We search 9 crystals that contain potassium for a minimum direct gap of 3.7 eV within 0.1 eV. The minimum direct gap of each candidate is calculated separately with PW91 in SIESTA 5.4.2. All crystal structures had previously been relaxed using PBE. The mean atomic mass of each candidate is already known and is listed below.

```
candidate          mean atomic mass (u)
KLuTeSe (Pmm2)                   105.16
K3Au3Sb2 (R-3m)                  118.97
CsKTe3 (Cmc2_1)                  110.96
K2BaSi4 (Ima2)                    46.84
KBa4Sb3O (I4/mcm)                107.74
K3SbTe4 (R3c)                     93.68
KNaPt4Se3S3 (Cm)                  97.96
K2TaNbO6 (P-31c)                  44.80
KAlF4 (I-4m2)                     23.68
```

Among crystals that contain potassium, a higher mean atomic mass mostly goes with a smaller minimum direct gap. This is known from earlier results. We use it to choose the next candidate. For KAlF4, the first candidate, the minimum direct gap is 6.4 eV. Too high a result calls for a higher mean atomic mass. The candidate K3SbTe4, at 93.68 u, gives 0.4 eV. Drawing a straight line through the last two results gives a mean atomic mass near 55.18 u. K2BaSi4, with a mean atomic mass of 46.84 u, is the nearest candidate left and yields 1.3 eV. This result is too low, so the next candidate should have a lower mean atomic mass. It is K2TaNbO6, with a mean atomic mass of 44.80 u, and gives 3.7 eV. This crystal meets the target within the tolerance. The search is complete.